Tblite calculations with GFN1-xTB guide the search. The target is a volume per atom of 25.2 Å³ for Si7Ge4Sn3 (Cm), within 0.1 Å³. We vary the biaxial strain in the (010) plane. We restrict the search to the settings we can compute, which are 0, +1.2, +2.4 and +3.6 %.

We start at 0 %. The result is 24.5 Å³. Physics points the way here: stretching a crystal usually gives it more volume. With the value too low, we pick +1.2 %. The result is 24.8 Å³. The last two runs give a linear estimate of about +2.8 %. We choose +2.4 %, the closest setting, and find 25.2 Å³. The result is within the tolerance, so no further run is needed.

Each run from the steps above has one row in the table. The rows follow the order of the runs.

| strain (%) | volume per atom (Å³) |
|---|---|
| 0 | 24.5 |
| 1.2 | 24.8 |
| 2.4 | 25.2 |